The question was which of 13 crystals of four elements had a formation energy of -2.79 eV/atom, within 0.09 eV/atom. The formation energy was calculated for one candidate at a time with PBE in Quantum ESPRESSO 7.5.

Before the search, the mean nearest-neighbour distance of every candidate was available from earlier work, and these values were tabulated as follows.

```
candidate   structure  mean nearest-neighbour distance (Å)
LiMgHgPd        F-43m                               2.8209
Y2GaInN4        P-42m                               2.1111
TaMoSi2Ge2       Amm2                               2.6910
RbTiCuN2        P-4m2                               2.2160
ZnHgSnTe3        P3m1                               2.8196
Li2ZrMoO6          R3                               1.9462
MnCoNiPd         Pmm2                               2.4992
ScAl2InN4         R3m                               2.1497
HfTa2V2C5        Imm2                               2.1770
Ti2V2Si3Ge         Pm                               2.4682
Sc2SiGeO7          Cm                               1.7621
Ga3InSb3P         R3m                               2.5676
Sn2BiSbO7        Imma                               2.1484
```

The choice was guided by earlier results for crystals of four elements, in which a larger mean nearest-neighbour distance mostly went with a higher formation energy.

For the first candidate, ZnHgSnTe3, the calculation gave a formation energy of -0.19 eV/atom.

As the result lay above the target, Sc2SiGeO7 was taken next for its smaller mean nearest-neighbour distance of 1.7621 Å, and it gave -2.84 eV/atom.

With this result the crystal being looked for had been found, after two runs.